The band gap of SiO2 (P3_121) is to be brought to 9.05 eV, within 0.03 eV, by adjusting the pressure. Each setting is calculated with PBE0@PBE using GPAW 26.7.0. Before these calculations, the crystal structures were relaxed with PBEsol. Calculations are available only at the following settings: 0, 3, 6 and 9 GPa.

The first setting tried is 6 GPa, and the value there is 8.89 eV.

This is too low, and one run does not show which way to move, so a second run is made at 0 GPa. It gives 8.44 eV.

The last two runs, joined by a straight line, point to about 8.1 GPa. The nearest setting that can be used is 9 GPa, giving 9.05 eV.

This is within the tolerance, and the search ends after three runs.

The complete record of these runs follows, arranged in the order in which they were performed.

```
pressure (GPa)  band gap (eV)
6                        8.89
0                        8.44
9                        9.05
```